## Tuning the volume per atom of Bi (Cmce) through the biaxial strain in the (100) plane

The aim of this part of the work was to locate the biaxial strain in the (100) plane for which the volume per atom of Bi (Cmce) equals 30.52 Å³ within a tolerance of 0.04 Å³. The calculations were carried out with PBEsol in VASP. Since runs are possible only at -1.5, -0.75, 0, +0.75 and +1.5 %, the answer is restricted to these values.

Starting at 0 %, we obtain 30.73 Å³.

It is known that stretching a crystal usually gives it more volume. As the current result was too high, this pointed to -0.75 % as the next setting, and the run there gave 30.54 Å³.

The result is thus within the tolerance, and the search concluded after two runs in total.